### Picking one of the crystals that contain silver by its elastic constant C12

Task: which of 15 crystals that contain silver has an elastic constant C12 of 103 GPa, within 6 GPa? We calculate the elastic constant C12 with PET-OMat-S in UPET, one candidate at a time.

We already know the formation energy of every candidate from earlier calculations:

| candidate | structure | formation energy (eV/atom) |
|---|---|---|
| BaGa4Ag3 | P4/mmm | -0.192 |
| InAgAu2Sn | P3m1 | -0.108 |
| NiAgIr2 | P3m1 | 0.225 |
| Cu2AgRh | P3m1 | 0.126 |
| Ca3Ag3AsP2 | P-6 | -0.765 |
| Ta2Ag | I4/mcm | 0.482 |
| LiAg2 | P-3m1 | -0.128 |
| MnCuAgSnSe4 | I-4 | -0.319 |
| Rb5AgSe3 | P-62m | -0.846 |
| AgPdPt4Sn2 | R3m | -0.227 |
| Ag2PtIr | P4/mmm | 0.306 |
| Co2AgPd | P-6m2 | 0.267 |
| CuAg | CsCl type | 0.107 |
| MgAgSn | half-Heusler | -0.170 |
| NiAgRu2 | R-3m | 0.355 |

This rule holds for crystals that contain silver in earlier results: if the formation energy is higher, the elastic constant C12 is mostly higher too. It guides the search.

1. For Cu2AgRh, the first candidate, the elastic constant C12 is 123 GPa.
2. The value is above the target. So the next crystal should have a lower formation energy. InAgAu2Sn has -0.108 eV/atom, and it gives 67 GPa.
3. A straight line through the last two results puts the target at a formation energy of about 0.042 eV/atom. Of the crystals left, CuAg comes nearest, with 0.107 eV/atom. It gives 113 GPa.

After three runs, no crystal was found. The results point to a formation energy from -0.108 eV/atom to 0.107 eV/atom. None of the remaining candidates falls in this window. CuAg came closest, at 113 GPa.